We seek, among 13 crystals of two elements, one whose elastic constant C44 is 109 GPa within 5 GPa, calculating the elastic constant C44 of one candidate at a time with PBEsol in Quantum ESPRESSO. The volume per atom of each candidate is known from earlier calculations:

\begin{tabular}{lr}
\hline
candidate & volume per atom (Å³) \\
\hline
Al3Cu (I4/mmm) & 14.7 \\
YAu2 (I4/mmm) & 20.1 \\
NiH (rock salt) & 6.2 \\
Be5Co (F-43m) & 7.9 \\
PtSb2 (Pa-3) & 22.4 \\
La2Se3 (P-3m1) & 28.9 \\
LiI (rock salt) & 25.7 \\
TlHg (CsCl type) & 26.3 \\
SnO2 (Pa-3) & 11.1 \\
HfIr2 (cubic Laves) & 16.3 \\
BeTe (zinc blende) & 22.0 \\
Ag3As (Cu3Au type) & 17.0 \\
Ti3Sn (Cu3Au type) & 17.4 \\
\hline
\end{tabular}

Among crystals of two elements, a larger volume per atom has mostly gone with a lower elastic constant C44 in earlier results. The choice of candidate follows this trend.

1. Starting with Be5Co, the elastic constant C44 comes out as 147 GPa.
2. The result exceeds the target. Next: Al3Cu, whose volume per atom is larger (14.7 Å³). Result: 25 GPa.
3. Estimate (straight line, last two results): volume per atom of 10.0 Å³. Remaining candidate closest to it: SnO2, 11.1 Å³. Result: 111 GPa.

This meets the target of 109 GPa, so the search ends with this crystal.